# Volume per atom of MgCd2Hg3Se6 (P3m1) as a function of strain along [1-100] under uniaxial stress

Using PBEsol in SIESTA, I searched for the strain along [1-100] under uniaxial stress at which MgCd2Hg3Se6 (P3m1) has a volume per atom of 28.686 Å³, within 0.008 Å³. I can only run the calculation at the following settings: 0, +1, +2 and +3 %.

At 0 %, the first run gives 28.538 Å³. The current value is too low. From physics, stretching a crystal usually gives it more volume. The next setting is therefore +2 %, and there the value is 28.640 Å³. A straight line through the two latest runs points to about +2.9 %. The nearest available setting is +3 %, where I obtained 28.690 Å³. I accepted this value, since it lies within the tolerance, and made no further runs.